Which of the crystals that contain strontium reaches the wanted product of resistivity and mean free path

The question here is which of 11 crystals that contain strontium has a product of resistivity and mean free path of 21.236 ×10⁻¹⁶ Ω m², within 0.700 ×10⁻¹⁶ Ω m². The product of resistivity and mean free path was calculated with r2SCAN in the unnamed plane-wave code, for one candidate at a time.

Below, the candidates are listed together with their volume per atom from earlier calculations.

```
candidate            volume per atom (Å³)
SrAg5 (P6/mmm)                      21.64
Sr2N (R-3m)                         29.80
SrRh2 (cubic Laves)                 18.95
SrAlSi (P-6m2)                      24.94
SrZnCuGe2 (I-4m2)                   19.17
SrRh2P2 (I4/mmm)                    18.45
SrSi2 (P6/mmm)                      22.71
SrGa2 (P6/mmm)                      25.69
SrCu2Ge2 (I4/mmm)                   18.42
SrGa2Pt3 (P6/mmm)                   18.36
Sr2NiCuSb2 (P-6m2)                  25.75
```

Among crystals that contain strontium, a larger volume per atom mostly goes with a larger product of resistivity and mean free path, according to earlier results. This guides which candidate to try next.

For the first candidate, SrAg5, the calculation yields a product of resistivity and mean free path of 11.945 ×10⁻¹⁶ Ω m². The value lies below the target. A crystal with a larger volume per atom is therefore next: Sr2NiCuSb2, whose volume per atom is 25.75 Å³. It gives 27.885 ×10⁻¹⁶ Ω m². A linear estimate from the last two results places the target near a volume per atom of 24.04 Å³. The closest remaining candidate is SrAlSi, at 24.94 Å³, which gives 19.770 ×10⁻¹⁶ Ω m². The linear estimate based on the last two results is a volume per atom of about 25.09 Å³. We therefore calculated SrGa2, whose volume per atom of 25.69 Å³ is the closest among those left, and obtained 21.184 ×10⁻¹⁶ Ω m². The search is complete: this is the crystal being looked for.